Target: a mean nearest-neighbour distance of 2.4270 Å for SiGe9 (R3m), within 0.0010 Å. The biaxial strain in the (0001) plane is varied. Runs use LDA in Quantum ESPRESSO 7.5. Runs are available only at -1.2, 0, +1.2 and +2.4 %.

First run: 0 %, giving 2.4151 Å.
The value so far is too low. Since stretching a crystal usually moves its atoms apart, the next setting is +1.2 %. It gives 2.4246 Å.
Right direction, but not far enough. So the next run is at +2.4 %. Result: 2.4275 Å.
This is within the tolerance. The search ends.
Exactly 2.4270 Å would lie at about +2.19 %, interpolated between runs.